This search goes through 10 crystals that contain chlorine to find one with a density of 1.86 g/cm³, within 0.10 g/cm³. The density is calculated with PBE in VASP, one candidate at a time. Before starting, here is the mean atomic mass of each candidate, which is already known.

```
candidate  structure  mean atomic mass (u)
WH3Cl4            R3                  41.1
Sr3Cl4         Pm-3m                  57.8
W6Cl             R-3                 162.6
KCl        rock salt                  37.3
LiMgCl2           P1                  25.5
Na3Cl2          P4/m                  28.0
K2Ca3Cl        P-4m2                  39.0
ScAgSbCl      P4/mmm                  77.5
CdCoCl4        P-6m2                  52.2
AlClF2      P6_3/mmc                  25.1
```

What do earlier results for crystals that contain chlorine tell us? Mostly, a higher mean atomic mass goes together with a higher density, and we will let this guide the choice. The first candidate is ScAgSbCl, and its density comes out as 5.08 g/cm³. That is too high, so next is a crystal with a lower mean atomic mass: CdCoCl4, at 52.2 u. It gives 3.61 g/cm³. The value lies above the target. A crystal with a lower mean atomic mass is therefore next: KCl, whose mean atomic mass is 37.3 u. It gives 1.91 g/cm³. Here we have found the crystal we wanted, after three runs.